Calculations with r2SCAN in GPAW 26.7.0 are used to determine the pressure at which Mo (bcc) attains a change in volume per atom of -2.12 %, to within 0.10 %. It should be kept in mind that the available settings are restricted to 2, 4, 6 and 8 GPa, and no calculation can be performed between or beyond them.

At 8 GPa, the starting point, the result is -2.77 %. The search began at an end of the available settings, where the result proved too low. With every remaining option on the opposite side, the natural next step was 4 GPa, and it produced -1.44 %. Taking the last two results as lying on a straight line gives an estimate of about 6.0 GPa for the target. The closest setting available is 6 GPa, where the calculation gives -2.12 %. The value is within the tolerance, so the search stops at this point.